### Strain along [010] under uniaxial stress as a means of setting the band gap of Zr3HfSe12 (Cm)

For Zr3HfSe12 (Cm), the question is which strain along [010] under uniaxial stress brings the band gap to 0.85 eV, within 0.03 eV. This is answered by calculations with HSE06+D3 in VASP 6.6.1. Runs are limited to -3, -1.5, 0, +1.5 and +3 %, and no intermediate settings are available.

We begin at +3 %, which gives 1.36 eV. A value that is too high at the outermost setting leaves only one direction for the search. The next run therefore used 0 %, and the value obtained was 1.16 eV.

A straight line through the last two runs reaches the target at about -4.6 %. The nearest available setting is -3 %, which gives 0.86 eV. With this, the target of 0.85 eV is met within the tolerance, and the search stops here.